Using LDA in Quantum ESPRESSO, we search for the biaxial strain in the (11-20) plane at which Cd6Te2SeS3 (P3m1) has a volume per atom of 27.85 Å³, to within 0.04 Å³. Calculations are available only at 0, +1, +2 and +3 %.

We begin at 0 %, which gives 27.38 Å³.

The value so far is too low. Since stretching a crystal usually gives it more volume, the next run used +1 %, which gave 27.62 Å³.

The linear estimate from the last two runs places the target near +2.0 %. We run at +2 %, the closest available setting, and obtain 27.88 Å³.

The result meets the target of 27.85 Å³ within the tolerance, ending the search after three runs.